Calculations with UPET at the PET-MAD-S 1.6 level were used to find the biaxial strain in the (0001) plane for which the mean nearest-neighbour distance of TaV2MoP4 (P-6m2) lies within 0.001 Å of 2.404 Å. I could run the calculations only at the following settings: -3, -2, -1 and 0 %.

The starting point was 0 %, where the value came out as 2.420 Å. The last result was too high, and because stretching a crystal usually moves its atoms apart, the following run used -1 %. It returned 2.413 Å. A linear estimate from the last two results puts the target near -2.3 %. I used the closest available setting, -2 %, which gave 2.405 Å. The result meets the target of 2.404 Å within the tolerance, which ended the search after three runs.

For reference, every run mentioned in this article appears in the table below, in the sequence in which it was made.

| strain (%) | mean nearest-neighbour distance (Å) |
|---|---|
| 0 | 2.420 |
| -1 | 2.413 |
| -2 | 2.405 |